Finding the strain along [111] under uniaxial stress that gives BaTiO3 (cubic perovskite) a chosen volume per atom

For BaTiO3 (cubic perovskite), we search for the strain along [111] under uniaxial stress that brings the volume per atom to 12.60 Å³, allowing a deviation of 0.02 Å³. All runs use rigid-ion Morse in LAMMPS. Only the following settings are available for runs: -3, -1.5, 0, +1.5 and +3 %.

Starting at 0 %, we find 12.82 Å³.

Our current result is too high. We know that stretching a crystal usually gives it more volume, and this tells us to move to −1.5 %. There the value is 12.71 Å³.

From a straight line through the last two points we estimate −3.0 %. The closest setting available is −3 %, giving 12.59 Å³.

We have reached the target of 12.60 Å³ within the tolerance, which ends the search.